The formation energy across crystals that contain sulfur: a search for one value

Our goal is a formation energy of -1.339 eV/atom, within 0.030 eV/atom, among 11 crystals that contain sulfur. We compute the formation energy of one candidate after another with WC in SIESTA 5.4.2. We already know the mean atomic mass of every candidate, as the table shows.

| candidate | mean atomic mass (u) |
|---|---|
| Zn7Te5SeS (Cm) | 86.2 |
| ScAlGaInS6 (R3) | 44.9 |
| KAuS (Cmcm) | 89.4 |
| Al2CdS4 (I-4) | 42.1 |
| Li3AlGa2S3O3 (P1) | 27.6 |
| GeSnS2 (R-3m) | 63.9 |
| Be3HgSeS3 (P3m1) | 50.3 |
| Ta3VS10 (Amm2) | 65.3 |
| Mg3CdSe2S2 (Cm) | 50.9 |
| MoSnS4 (Imma) | 57.1 |
| Li8Se3S (Pm-3m) | 27.0 |

The choice follows a trend seen in earlier results for crystals that contain sulfur. Those with a higher mean atomic mass mostly have a higher formation energy. Our first choice, GeSnS2, yields -0.506 eV/atom. The value is too high. Next comes Li8Se3S, whose mean atomic mass of 27.0 u is lower, and it gives -1.319 eV/atom. So this is the crystal we want. The search takes two runs in total.